Which of 9 crystals of space group Fm-3m that contain oxygen has a volume per atom of 13.7 Å³, within 0.1 Å³? We calculate the volume per atom for one candidate at a time with PET-OMat-S in UPET. For guidance, the table below gives the known mean atomic mass of every candidate.

| candidate | mean atomic mass (u) |
|---|---|
| La2MnNiO6 | 48.74 |
| Ba2LaFeO6 | 56.54 |
| La2CrFeO6 | 48.17 |
| BaCaZr2O6 | 45.59 |
| Ba2LaTaO6 | 69.05 |
| KBaV2O6 | 37.43 |
| Sr2FeSeO6 | 40.61 |
| KBaHf2O6 | 62.94 |
| Sr2FeBiO6 | 53.61 |

For crystals of space group Fm-3m that contain oxygen, a higher mean atomic mass has mostly gone along with a larger volume per atom in earlier results. That trend guides which candidate to try. First up is La2MnNiO6, which gives 11.8 Å³. Too low, so a higher mean atomic mass is called for. The next choice is Ba2LaFeO6, at 56.54 u, and it yields 15.3 Å³. From a linear estimate based on the last two results, the target lies at a mean atomic mass of about 52.97 u. Among those left, Sr2FeBiO6 is nearest (53.61 u) and gives 13.9 Å³. No untried candidate has a mean atomic mass between 48.74 u and 53.61 u, which is where the results so far and the search rule place the wanted crystal. The search therefore ends here without a hit, with Sr2FeBiO6 closest at 13.9 Å³.